Picking a crystal by Young's modulus from crystals of space group R-3m that contain oxygen

I go through 16 crystals of space group R-3m that contain oxygen one by one, calculating the Young's modulus with SevenNet-l3i5 in SevenNet, until one is within 8.00 GPa of 120.80 GPa. Table of formation energy for the candidates, taken from earlier calculations:

| candidate | formation energy (eV/atom) |
|---|---|
| Ca4ZnO5 | -2.60 |
| ScAuO2 | -2.22 |
| Mg4ZnO5 | -2.42 |
| Ba2CuO2F | -2.39 |
| Mg4Cd3O7 | -1.93 |
| Mg2GaIn3O8 | -1.92 |
| MgZn4O5 | -1.58 |
| Mg5Zn2O7 | -2.30 |
| Y4Zr3HfO14 | -3.45 |
| Mg2Al3InO8 | -2.65 |
| TlCu3O2 | -0.47 |
| MgGeO2 | -1.59 |
| Mg2Pt3O8 | -1.16 |
| CuScO2 | -2.38 |
| InAgO2 | -1.06 |
| Ba3Zr2Nb2O12 | -2.98 |

I go by a trend from earlier results for crystals of space group R-3m that contain oxygen: the ones with a higher formation energy mostly have a lower Young's modulus.

I begin with Y4Zr3HfO14 and get 220.30 GPa. The result is too high. Next is ScAuO2, with a formation energy of -2.22 eV/atom, which is higher. It gives 96.69 GPa. The linear estimate from the last two results is a formation energy of roughly -2.46 eV/atom. The closest remaining candidate is Mg4ZnO5, at -2.42 eV/atom. Result: 214.77 GPa. Drawing a straight line through the last two points, I expect the target near a formation energy of -2.26 eV/atom. I take Mg5Zn2O7 (-2.30 eV/atom) and get 202.85 GPa. Stopping the search. The rule I followed, together with the results so far, points to a formation energy between -2.30 eV/atom and -2.22 eV/atom for the crystal I am after. I have no untried candidate in that window. Of everything I computed, ScAuO2 came closest, at 96.69 GPa.